**Screening crystals that contain zinc by minimum direct gap**

Which of 11 crystals that contain zinc has a minimum direct gap of 1.44 eV, within 0.20 eV? We calculate the minimum direct gap for one candidate at a time, using mBJ in VASP. The relaxation of the structures was done beforehand, with r2SCAN. The table below gives the known mean atomic mass of every candidate.

```
candidate,structure,mean atomic mass (u)
HfZnN2,I4_1/amd,67.97
ZnSnSb2,I-42d,106.90
CaZnC2O6,R-3,22.55
ZrZnCu2Se3S,P1,69.08
ZnSe3C,R-3c,62.86
Zn7SeS6,Imm2,52.07
Ca3ZnS4,Pm-3m,39.23
Mg4ZnHgO6,P-3m1,38.27
Zn2GeSn2O8,C2/m,43.75
KZnF3,cubic perovskite,32.29
MgZnGa4O8,F-43m,35.47
```

For crystals that contain zinc, earlier results show that the mean atomic mass and the minimum direct gap mostly move in opposite ways. So a higher mean atomic mass points to a smaller minimum direct gap. I chose candidates with this in mind.

Our first candidate is ZnSnSb2, with a calculated minimum direct gap of 0.42 eV.

That value is too low. We move to a lower mean atomic mass and take ZrZnCu2Se3S, whose mean atomic mass is 69.08 u. The result is 1.39 eV.

That matches the target of 1.44 eV within the tolerance. The search ends with this crystal.